The volume per atom of Ag2PtH2 (Immm) depends on the share of Ag replaced by Li. The aim is a value of 11.04 Å³, within 0.09 Å³. The runs use PBEsol in VASP. Calculations are available only at 0, 25, 50, 75 and 100 %.

At 0 %, the first run gives 11.37 Å³. A value that is too high came from the first run. That run used a setting at the end of the range. The remaining candidates all lie on one side. 50 % comes next. The result is 10.66 Å³. The last two runs define a straight line. It meets the target at about 23 %. The next run is at 25 %, the nearest available setting, and gives 11.06 Å³. The tolerance is met. The search took three runs in total.

The runs described above are listed below in the order in which they were made.

```
share replaced (%)	volume per atom (Å³)
0	11.37
50	10.66
25	11.06
```